## Tuning the density of VW2Si6 (Immm) by pressure

Calculations with PBEsol, carried out in VASP, are used to find the pressure that brings the density of VW2Si6 (Immm) to 8.558 g/cm³, within 0.030 g/cm³. The data cover the settings 0, 4, 8, 12 and 16 GPa and no others.

The search begins at 0 GPa, with a result of 8.268 g/cm³. The value so far is too low. Since pressure raises the density, the next setting is 8 GPa, on the side this points to. It gives 8.558 g/cm³. Here the result is close enough to 8.558 g/cm³ to fall within the tolerance, which ends the search.